**A formation energy target and a screen of crystals that contain potassium**

To find a crystal among 10 crystals that contain potassium with a formation energy of -2.7776 eV/atom (within 0.0900 eV/atom), I calculated candidates one at a time using r2SCAN in the unnamed code. Here is the volume per atom for each candidate, taken from earlier calculations:

```
candidate  structure  volume per atom (Å³)
KAg2Cl3         Immm                 24.08
KYCuO3          Imm2                 13.35
KLiBi2O6         R3m                 14.86
KNbO3           P4mm                 12.98
KSrNb2O6      P4/mmm                 12.95
KTl2Bi3S6       C2/m                 27.30
KLiTa2O6          R3                 12.37
KTi2PC          P4mm                 22.06
KLaRuO4         I4mm                 13.51
KNaMnCl6        P312                 28.23
```

To pick the next candidate, it helps that earlier results for crystals that contain potassium show the formation energy mostly rising with the volume per atom: a larger volume per atom tends to mean a higher formation energy.

1. Starting with KLiBi2O6, the result is -0.9591 eV/atom.
2. Too high. Moving to a smaller volume per atom, the next candidate is KLiTa2O6 at 12.37 Å³, giving -2.8757 eV/atom.
3. The last two results, joined by a straight line, reach the target at a volume per atom of about 12.50 Å³. So next is KSrNb2O6, with 12.95 Å³, giving -2.9843 eV/atom.
4. Against expectation, KSrNb2O6 lands further from the target, which shows that volume per atom isn't the only factor. With the last result too low, KLaRuO4 follows (volume per atom 13.51 Å³, which is larger), and it gives -2.1555 eV/atom.
5. That is too high, so a crystal with a smaller volume per atom comes next: KNbO3, whose volume per atom is 12.98 Å³. It gives -2.7762 eV/atom.

Close enough: this is the crystal that was wanted.